# Finding the right maximum atomic spin moment among crystals of space group Cmcm that contain nickel

Calculations with PBEsol in VASP, made one candidate at a time, are used to find which of 10 crystals of space group Cmcm that contain nickel reaches a maximum atomic spin moment of 2.705 μB, within 0.100 μB. Earlier calculations already give the mean nearest-neighbour distance of each candidate, as the table below shows.

| candidate | mean nearest-neighbour distance (Å) |
|---|---|
| NiCN2 | 1.44 |
| NaNiF3 | 2.05 |
| NiHO2 | 1.55 |
| NdAl2Ni | 2.52 |
| CeAl2Ni | 2.52 |
| Fe3NiB2 | 2.11 |
| FeNi2 | 2.44 |
| Fe2CoNi | 2.39 |
| SrNiO2 | 2.02 |
| FeNi6Pt | 2.47 |

Looking at earlier results for crystals of space group Cmcm that contain nickel, a larger mean nearest-neighbour distance generally comes with a larger maximum atomic spin moment. This trend, limited to crystals of space group Cmcm that contain nickel, shapes the search. First up is NiHO2: its maximum atomic spin moment comes out at 0.351 μB. The result falls short, pointing to a crystal with a larger mean nearest-neighbour distance. We take Fe2CoNi, at 2.39 Å, and obtain 2.631 μB. With that result, the search has found its crystal, after two runs.